Which of 9 crystals of space group I4mm has a band gap of 1.5 eV, within 0.1 eV? Candidates are calculated one at a time with r2SCAN+rVV10 in VASP 6.6.1. For the structures, a prior PBEsol relaxation was used.

Below, each candidate with its mean atomic mass, which is known beforehand.

| candidate | mean atomic mass (u) |
|---|---|
| YSc3InN5 | 41 |
| Ca4SbPO | 47 |
| HfMoO5 | 51 |
| TaNb3In2Ge4Sb2 | 102 |
| TiW2Si5Ge | 70 |
| AlCu2Ag2 | 74 |
| TaSbSe5 | 100 |
| SrLaAlO4 | 45 |
| SrLaGaO4 | 51 |

Among crystals of space group I4mm, a higher mean atomic mass has mostly gone with a smaller band gap in earlier results, so the choice is made with that in mind.

The search starts with HfMoO5, whose band gap comes out at 1.3 eV. Since this falls short, a candidate with a lower mean atomic mass is chosen: Ca4SbPO (47 u), which returns 1.5 eV. That matches the target within tolerance, and the search ends with this crystal.